The task is to find, among 11 crystals that contain selenium, a crystal whose minimum direct gap is 0.555 eV, within 0.050 eV. Each candidate is calculated in turn with revPBE+D3(BJ) as implemented in CP2K.

For each candidate, the formation energy from earlier calculations is given in the table below.

```
candidate,structure,formation energy (eV/atom)
GaInSe2,P-6m2,-0.511
Cd2PbSe2S,I-4m2,-0.465
Zn5CdSeS5,P3m1,-0.833
Zn2Cd3SeS4,R3m,-0.720
Cd3Hg2SeS4,R3m,-0.495
Mg5TeSe4,I-4m2,-1.070
K5NaSe3,P-62m,-0.969
Cd5TeSe4,I-4m2,-0.457
Cd2HgSe2S,I-4m2,-0.460
Zn4CdSe4S,Imm2,-0.657
GaSe,P6_3/mmc,-0.582
```

The choice of the next candidate follows a tendency seen in earlier results for crystals that contain selenium, where a higher formation energy mostly goes with a smaller minimum direct gap.

A first calculation for Zn4CdSe4S yields 1.249 eV.

Since the result is too high, the next candidate should have a higher formation energy. We choose Cd2HgSe2S, with -0.460 eV/atom, and obtain 0.235 eV.

A linear estimate from the last two results places the target near a formation energy of -0.522 eV/atom. The closest remaining candidate is GaInSe2 (-0.511 eV/atom), which yields 0.541 eV.

This crystal is therefore the one that was sought, and the search ends after three runs.